### The strain along [010] under uniaxial stress needed for a chosen density in Nb5MoN6 (Amm2)

The question is at which strain along [010] under uniaxial stress the density of Nb5MoN6 (Amm2) reaches 8.711 g/cm³, within 0.008 g/cm³. We answer it with PET-OMAD-S calculations in UPET 0.3.1. The available runs are at -2, -1, 0, +1 and +2 % only.

At −1 % the result is 8.670 g/cm³.

The value so far is too low. Since stretching a crystal usually lowers its density, the next setting to try is −2 %, and it gives 8.711 g/cm³. This is close enough to 8.711 g/cm³, within the tolerance. The search ends after two runs.